Among 12 point defects in crystals that contain germanium, we seek one with a maximum gap near the Fermi level of 0.930 eV within 0.080 eV. The calculations use PBEsol as implemented in GPAW 26.7.0, one candidate at a time.

Known values of the distance to the site's neighbours, from earlier calculations, are listed for each candidate in the table.

```
candidate   crystal structure                      defect  mean distance to neighbours (Å)
Si7Ge5                     Cm                    4.76% Al                            2.439
Ge6Te3SeS2                 P1  As-doped, cell of 24 atoms                            2.604
SiGeO4                   Cmmm   B-doped, cell of 24 atoms                            1.973
Si3Ge3N8                   Pm   C-doped, cell of 28 atoms                            1.859
GeSnS4                      –               25% Al, sheet                            2.447
GePbB2O6                  R-3  Si-doped, cell of 40 atoms                            1.708
SiGe2                    C2/m                    8.33% Al                            2.443
TiGeO3                      –             16.7% Sb, sheet                            1.978
ZrPtGe           half-Heusler  Ag-doped, cell of 24 atoms                            2.684
SiGeS4                    I-4   P-doped, cell of 30 atoms                            2.287
Si2GeN4                   R3m   O-doped, cell of 28 atoms                            2.007
Si4GeC5                   I-4  In-doped, cell of 40 atoms                            2.150
```

In earlier results for point defects in crystals that contain germanium, a larger distance to the site's neighbours usually accompanies a smaller maximum gap near the Fermi level. Candidates are chosen with this in mind.

We start with O-doped Si2GeN4, which gives 2.326 eV. The value lies above the target, so we move to a larger distance to the site's neighbours. GeSnS4 with 25% Al has 2.447 Å and gives 0.959 eV. This lies within the tolerance, so this crystal is the one looked for.